This search looks for a crystal with a density of 9.46 g/cm³, within 0.20 g/cm³, among 8 crystals of space group P3m1 that contain nitrogen. The density is calculated with SCAN+rVV10 in VASP 6.6.1, one candidate at a time.

The table below gives the known mean atomic mass of each candidate.

| candidate | mean atomic mass (u) |
|---|---|
| AlSiCN | 20 |
| AlGaIn4N6 | 53 |
| Al2GaInN4 | 37 |
| InSiCN | 42 |
| HfZnN2 | 68 |
| HfCdN2 | 80 |
| MgHfN2 | 58 |
| HfCuN2 | 68 |

Among crystals of space group P3m1 that contain nitrogen, a higher mean atomic mass mostly goes with a higher density. The search uses this to choose the next candidate.

1. MgHfN2 is calculated first. It gives 7.87 g/cm³.
2. This result is too low. The next candidate therefore has a higher mean atomic mass. It is HfZnN2, with a mean atomic mass of 68 u. Its result is 9.54 g/cm³.

This crystal meets the tolerance. The search among candidates is complete.